The question is which biaxial strain in the (001) plane brings the maximum zone-centre phonon frequency without LO shift of HfSiS (P4/nmm) to 393 cm⁻¹, within 3 cm⁻¹. Runs with PBEsol in GPAW are used to find it. Each calculation must use one of the settings -1, 0, +1 and +2 %. Settings outside this list are not available.

Starting at 0 %, the calculation returns 375 cm⁻¹.
The first value falls below the target. A second run at +1 % is needed to find the direction, and it gives 355 cm⁻¹.
A straight line through the last two runs reaches the target at about -0.9 %. The nearest available setting is -1 %, which gives 392 cm⁻¹.
The target was 393 cm⁻¹, and this result lies within the tolerance. The search therefore ends.